The task: find the strain along [100] under uniaxial stress at which AlGaIn4N6 (Cm) has a minimum direct gap of 0.51 eV, to within 0.01 eV. Each run is a PBEsol calculation in Quantum ESPRESSO. Keep in mind that runs can be done at -3.6, -2.4, -1.2 and 0 % and nowhere in between.

A first run at 0 % gives 0.61 eV. The first result, taken at an end of the range, was too high. That leaves settings on one side only, so we go on with -2.4 %, which yields 0.54 eV. A straight line through the last two runs reaches the target at about -3.4 %. The nearest available setting is -3.6 %, which gives 0.51 eV. That is close enough to 0.51 eV, so we stop.

For reference, the table gives every run in the order in which it was done.

| strain (%) | minimum direct gap (eV) |
|---|---|
| 0 | 0.61 |
| -2.4 | 0.54 |
| -3.6 | 0.51 |